A target minimum direct gap among crystals that contain sulfur

Using r2SCAN in GPAW, I calculate the minimum direct gap of one candidate at a time until one of 11 crystals that contain sulfur reaches 2.163 eV, within 0.080 eV. The crystal structures used here had already been relaxed with PBEsol. The mean atomic mass of each candidate is already known and is listed below.

```
candidate      structure  mean atomic mass (u)
Pb4TeSeS2           P3m1                137.44
NaAlS2          I4_1/amd                 28.52
Al4SeS3               Pm                 35.38
ZnInPS               R3m                 60.81
KY3TeSeS3            P-6                 67.62
AlGaIn2S5O            Cm                 50.26
ZnGaPS               R3m                 49.53
CeSO        half-Heusler                 62.73
KPH2SO3               Cm                 19.02
Zn2CdSeS2          I-4m2                 64.38
KBiS2               R-3m                 78.05
```

Within crystals that contain sulfur, the earlier data show that a higher mean atomic mass usually means a smaller minimum direct gap. This guides which crystal I look at next.

First I calculate AlGaIn2S5O, which gives 1.231 eV. To bring the value up, I go to a crystal with a lower mean atomic mass: NaAlS2 (28.52 u). It gives 3.157 eV. From the last two results, a straight line suggests a mean atomic mass near 39.74 u. I take Al4SeS3, the nearest of those left at 35.38 u, and obtain 2.214 eV. With this crystal I have found the one with 2.163 eV, after three runs in all.